**Volume per atom of Ta2W2Mo (I4mm) as a function of biaxial strain in the (001) plane**

Calculations with PET-OMat-S in UPET were used to find the biaxial strain in the (001) plane giving Ta2W2Mo (I4mm) a volume per atom of 17.390 Å³, within 0.030 Å³. Runs were possible only at the following settings: 0, +1, +2 and +3 %.

At 0 %, the first run gave 16.809 Å³. The result up to this point was too low, and stretching a crystal usually gives it more volume. The search therefore went on with +2 %, which gave 17.177 Å³.

From the last two runs, a linear estimate pointed to about +3.2 %. At +3 %, the nearest setting available, the result was 17.374 Å³. This was within the tolerance, and the search ended after three runs.